## Tuning the minimum direct gap of Ga2AsP (R3m) by strain along [0001] under uniaxial stress

Question: at which strain along [0001] under uniaxial stress does the minimum direct gap of Ga2AsP (R3m) reach 1.36 eV, within 0.02 eV? Calculations with HSE06@PBE in GPAW are used to answer it. Before these calculations, all structures were relaxed using PBE. Runs are available only at -1.5, 0, +1.5 and +3 %.

First, at 0 %: 1.47 eV.
Since the value is too high and the direction is not yet known, a second run was made at -1.5 %. It gives 1.52 eV.
A straight line through the last two runs reaches the target at about +3.3 %. The nearest available setting is +3 %, which gives 1.18 eV.
With the target bracketed by 0 % and +3 %, +1.5 % was chosen next and gives 1.35 eV.
That is within tolerance of the target, so the search stops here.